**Screening crystals with the Heusler structure by elastic constant C12**

Task: pick out, from 12 crystals with the Heusler structure, one with an elastic constant C12 of 91 GPa (within 6 GPa). The elastic constant C12 comes from PBE runs in Quantum ESPRESSO 7.5, one crystal per run. Below is the formation energy for each candidate. These values come from earlier calculations.

| candidate | formation energy (eV/atom) |
|---|---|
| LiIn2Ru | −0.129 |
| ZrCu2Au | −0.285 |
| Sr2LaIn | 0.032 |
| LiIn2Pd | −0.454 |
| SrLa2In | −0.122 |
| Hf2NiRu | −0.553 |
| TiNbRu2 | −0.467 |
| TiBeCo2 | −0.409 |
| TiTaRu2 | −0.538 |
| LiIn2Rh | −0.418 |
| LiIn2Pt | −0.497 |
| LiIn2Ir | −0.312 |

We use a rule from earlier results for crystals with the Heusler structure. A higher formation energy usually comes with a lower elastic constant C12. This guides the choice.

Start with SrLa2In. The calculated elastic constant C12 is 33 GPa. A lower formation energy should bring the value up. So we try LiIn2Ir, at −0.312 eV/atom. The result is 93 GPa. This crystal meets the target of 91 GPa. The search is complete.